Calculations with PBEsol in VASP are used to find at which pressure the density of Sr2TiMnO6 (P4/mmm) comes to 5.469 g/cm³, within 0.020 g/cm³. Runs could be performed at 0, 4, 8 and 12 GPa and at no other settings.

Starting at 4 GPa, the value obtained is 5.592 g/cm³.

Here the value was too high, and pressure raises the density. The next setting chosen on that basis was 0 GPa, giving 5.478 g/cm³. That result is within the tolerance, and no further runs were needed.